Matching a wanted minimum direct gap among crystals of space group P3m1

Here the question is which crystal among 12 crystals of space group P3m1 reaches a minimum direct gap of 3.3 eV, within 0.1 eV. We calculate the minimum direct gap candidate by candidate with SCAN in VASP 6.6.1. The structures entering these calculations come from an earlier relaxation with r2SCAN.

We can use the mean atomic mass, which is already known for all candidates, and which the table below lists.

```
candidate    mean atomic mass (u)
Zn2CdTe3                      104
LaYO3                          55
Al2InBN4                       29
Zn3Hg3Se2S4                    90
AlIn5As6                       88
Cd3Te2Se                      112
SiC                            20
TiSi5C6                        22
MgSn2Pb3Se6                   113
ZrHfSiO6                       44
SrAlSnH                        59
LaAlO3                         43
```

The choice of candidates is guided by earlier results for crystals of space group P3m1, in which a higher mean atomic mass mostly comes with a smaller minimum direct gap.

We begin the search with LaAlO3, obtaining a minimum direct gap of 2.3 eV. The result lies below the target. Following the rule of thumb, we pick a crystal whose mean atomic mass is lower, namely SiC (20 u), and obtain 3.3 eV. That makes this crystal the one sought, and no further candidates need to be checked.